**Which of the films with (10-10) faces has the electron affinity we want?**

Which of these 15 films with (10-10) faces has an electron affinity of 3.07 eV, within 0.05 eV? We calculate the electron affinity for one candidate at a time, using HSE06@PBE in GPAW. Before these calculations, the crystal structures had been relaxed with a different method, r2SCAN.

From earlier calculations we already know the band gap of each candidate. Here they are:

```
candidate         crystal structure             film  band gap (eV)
MgS(10-10)                 wurtzite            7.0 Å           4.36
YAuO2(10-10)               P6_3/mmc            6.1 Å           3.77
SiGe(10-10)                  P6_3mc  6.8 Å, H-capped           1.67
MgTe(10-10)                  P6_422            6.5 Å           2.68
GaAs(10-10)                wurtzite            6.9 Å           1.77
ZnS(10-10)                   P6_3mc           10.9 Å           2.10
Al2GaB3N6(10-10)               P31m            4.3 Å           3.22
NaLaTe2(10-10)                 R-3m            4.0 Å           1.69
Ga6SbAs5(10-10)                P31m           12.1 Å           1.58
KAgBr2(10-10)                 P-3m1           11.0 Å           3.42
Mg3Se2S(10-10)                P-3m1           13.1 Å           1.76
CdPbSe2(10-10)               P6_3mc            3.7 Å           1.88
BeS(10-10)                 wurtzite           14.8 Å           4.56
AlN(10-10)                 wurtzite           10.8 Å           3.96
CsCdBr3(10-10)             P6_3/mmc           19.8 Å           4.10
```

Earlier results for films with (10-10) faces show that those with a larger band gap mostly have a smaller electron affinity. We use this to guide our choice.

The first candidate is BeS(10-10), which gives 2.43 eV.

That is too low, so next we try a crystal with a smaller band gap: Al2GaB3N6(10-10), whose band gap is 3.22 eV. It gives 2.65 eV.

The value is below the target. We move to a smaller band gap and pick ZnS(10-10), with 2.10 eV, which gives 3.77 eV.

A linear estimate based on the last two results points to a band gap of about 2.80 eV. We pick MgTe(10-10), whose band gap of 2.68 eV is nearest among the remaining crystals, and get 3.09 eV.

So this is the crystal we were looking for, and the search stops here after four runs.